Task: find the pressure at which SnTe (rock salt) has a density of 6.01 g/cm³ (tolerance 0.06 g/cm³). Calculations are run with PBE in the unnamed plane-wave code. The available settings are limited to -2, -1, 0, 0.9, 2.1, 15, 22.5 and 30 GPa.

Starting at 30 GPa, a value of 8.79 g/cm³ is found. The value so far is too high. Since pressure raises the density, the next setting was taken on the side this indicates: 15 GPa, which gave 7.78 g/cm³. The last two runs, joined by a straight line, put the target near -11.29 GPa. At -2 GPa, the nearest available setting, 5.88 g/cm³ is obtained. By a straight line through the two latest results, the target lies at about -0.84 GPa. The run at -1 GPa, nearest to it, gives 6.05 g/cm³. This is within the tolerance, and the search ends.